## Band gap of TiPBr (P3m1) and the biaxial strain in the (0001) plane required for a given value

Calculations with LDA (VWN) in FLEUR are carried out at several values of the biaxial strain in the (0001) plane until the band gap of TiPBr (P3m1) lies within 0.008 eV of 1.004 eV. Structural relaxation had been carried out earlier with PBE+D3(BJ). Calculations are available at the following settings only: -1.5, -1, -0.5 and 0 %.

Starting at 0 %, one obtains 1.053 eV. At the extreme setting used first, the value was too high. This leaves only the settings on one side to be tried. The run at -1 % gives 0.948 eV.

Drawing a straight line through the two latest results gives roughly -0.47 %. The run is made at -0.5 %, the nearest available, and returns 1.001 eV. That result lies within the tolerance, and the search is complete.